Search among crystals of three elements for a specified minimum direct gap

Using GPAW with PBEsol+D3, 16 crystals of three elements are screened one at a time for a minimum direct gap of 2.071 eV, within 0.200 eV. Before these calculations, all structures were relaxed using PBE.

The mean atomic mass of every candidate is already known and is listed below.

\begin{tabular}{lrr}
\hline
candidate & structure & mean atomic mass (u) \\
\hline
MgZn3S4 & Pmm2 & 43.6 \\
MgZn2O3 & Cm & 33.8 \\
Si3GeO8 & C2 & 23.7 \\
CaZn3O4 & Amm2 & 37.5 \\
Ag5AuCl6 & R3 & 79.1 \\
MgZn3O4 & Pmm2 & 35.6 \\
GaPO4 & P3\_121 & 27.4 \\
CdSnF6 & R-3 & 43.1 \\
CaMgC4 & Cm & 18.7 \\
LiBO2 & I-42d & 12.4 \\
Ge3SnO8 & Cmmm & 38.7 \\
GaBiO4 & P3\_121 & 57.1 \\
GaAlP2 & P-4m2 & 39.7 \\
Si3Ge3N8 & Imm2 & 29.6 \\
LiBiO3 & R-3c & 52.8 \\
AlGaO3 & R32 & 28.9 \\
\hline
\end{tabular}

Among crystals of three elements, a higher mean atomic mass has mostly gone with a smaller minimum direct gap in earlier results, and the search uses this as a guide. First up is Ag5AuCl6, at 0.893 eV. That is too low, so a crystal with a lower mean atomic mass is next: LiBiO3, with a mean atomic mass of 52.8 u. It gives 0.670 eV. LiBiO3 goes against the rule of thumb, showing that mean atomic mass does not fully determine the result. Further candidates follow. With the result too low, the search moves to GaAlP2, whose mean atomic mass is 39.7 u, a lower value. It yields 1.494 eV. Drawing a straight line through the last two points places the target near a mean atomic mass of 30.5 u. Si3Ge3N8 (29.6 u) is nearest among those left and gives 1.999 eV. That matches the target of 2.071 eV, and the search ends after four runs.